This entry documents a search among 15 crystals that contain scandium for a maximum zone-centre phonon frequency without LO shift of 739.0 cm⁻¹ (tolerance 20.0 cm⁻¹), evaluating candidates individually with LDA in VASP 6.6.1. Values of mean nearest-neighbour distance from earlier calculations are available for all candidates and are shown here.

| candidate | structure | mean nearest-neighbour distance (Å) |
|---|---|---|
| ScInS3 | P6_3/mmc | 2.50 |
| ScTaPb2O6 | P4/mmm | 2.12 |
| LaScO3 | P3m1 | 2.17 |
| ScAlN2 | P4/mmm | 2.13 |
| Sc2InN3 | P-3m1 | 2.23 |
| Sc3AlO6 | R-3 | 1.97 |
| ScAlN2 | R-3m | 2.10 |
| LiScO2 | P6_3/mmc | 1.83 |
| ScZnInO4 | R3m | 2.01 |
| ScHF2 | P4/mmm | 1.96 |
| Sc2ZnO4 | spinel | 2.02 |
| MgSc3O | Pm-3m | 2.38 |
| ScAlO3 | R32 | 1.94 |
| ScAl3C3 | P6_3/mmc | 2.05 |
| ScInN2 | P3m1 | 2.09 |

Among crystals that contain scandium, a larger mean nearest-neighbour distance has mostly gone with a lower maximum zone-centre phonon frequency without LO shift in earlier results, and the search uses this as a guide.

1. For ScZnInO4, the first crystal calculated, the maximum zone-centre phonon frequency without LO shift is 653.7 cm⁻¹.
2. Too low, so the search moves to a smaller mean nearest-neighbour distance. ScHF2, with 1.96 Å, gives 1482.9 cm⁻¹.
3. To bring the result down, a crystal with a larger mean nearest-neighbour distance is chosen, namely Sc3AlO6 at 1.97 Å, and it yields 729.7 cm⁻¹.

This value lies within the tolerance, which identifies the crystal sought. The search stops after three runs.